The aim is to find the biaxial strain in the (111) plane at which the band gap of Mg2OsH6 (Fm-3m) reaches 3.19 eV, within 0.01 eV. This is determined by calculations with PBEsol in GPAW. Calculations are available only at the following settings: -1.5, 0, +1.5 and +3 %.

A first calculation at 0 % gives 3.28 eV.
The result exceeds the target. To establish the direction, a second run is made at +3 %. It gives 3.19 eV.
With 3.19 eV at +3 %, the target of 3.19 eV is met. In total, two runs were made.